We require a crystal, from 12 crystals that contain copper, whose formation energy is -0.460 eV/atom (tolerance 0.020 eV/atom). Each candidate is calculated in turn with the unnamed code at the r2SCAN level.

Known values of mean atomic mass for the candidates are as follows.

```json
[
  {"candidate": "Al5Cu3Ru2 (P4/mmm)", "mean atomic mass (u)": 52.8},
  {"candidate": "CaCu2 (I4/mmm)", "mean atomic mass (u)": 55.7},
  {"candidate": "Cu2S (Pn-3m)", "mean atomic mass (u)": 53.1},
  {"candidate": "Ti2CoCu (P4/mmm)", "mean atomic mass (u)": 54.6},
  {"candidate": "InCu5 (R32)", "mean atomic mass (u)": 72.1},
  {"candidate": "GaInCu2O4 (P-3m1)", "mean atomic mass (u)": 47.0},
  {"candidate": "Ni3CuSn2 (P6/mmm)", "mean atomic mass (u)": 79.5},
  {"candidate": "Ga3CuP2Te2 (P-4m2)", "mean atomic mass (u)": 73.7},
  {"candidate": "Cu2SiSnP4 (I-4)", "mean atomic mass (u)": 49.7},
  {"candidate": "CuPd3Sn2Bi2 (Pmm2)", "mean atomic mass (u)": 129.8},
  {"candidate": "Ni3Cu3Se5S (P3m1)", "mean atomic mass (u)": 66.1},
  {"candidate": "InCu4Sn (F-43m)", "mean atomic mass (u)": 81.3}
]
```

In crystals that contain copper, earlier calculations show the formation energy tending to be higher when the mean atomic mass is higher. Candidates are chosen with this in mind.

First candidate: Ti2CoCu, giving a formation energy of -0.156 eV/atom.

Being too high, this points towards a lower mean atomic mass. The candidate GaInCu2O4, with a mean atomic mass of 47.0 u, gives -1.364 eV/atom.

The straight line through the two latest results meets the target at a mean atomic mass of about 52.7 u. Among the remaining crystals Al5Cu3Ru2, with 52.8 u, is closest, and its result is -0.469 eV/atom.

The result lies within tolerance of the target of -0.460 eV/atom, so the search closes with this crystal.